Problem: at which pressure does the density of Zr2Ni (I4/mcm) reach 7.68 g/cm³, to within 0.02 g/cm³? We answer this with EAM calculations in LAMMPS. Keep in mind that calculations are available only at 0, 1.5, 3 and 6 GPa, so the answer has to be one of these settings.

The calculation at 0 GPa comes out at 7.51 g/cm³. So far the result is too low. Recall that pressure raises the density. Following that, we try 1.5 GPa next and obtain 7.60 g/cm³. A straight line through the last two runs reaches the target at about 2.8 GPa. The nearest available setting is 3 GPa, which gives 7.68 g/cm³. The target is met within the tolerance, and the search is complete.